For ZrP2S6 (P4_2/m), the share of P replaced by As is changed until the Debye temperature comes to 208 K, within 3 K. Method: PBE. Program: the unnamed code. Runs are available only at 25, 50, 75 and 100 %.

At 100 %, the first run gives 169 K. The first run used the setting at the end of the range, and its value was too low. Only settings on one side remain. The next run uses 75 % and gives 187 K.

A straight line through the last two runs reaches the target at about 46 %. The nearest setting available is 50 %. It gives 206 K. This is within the tolerance. The search ends.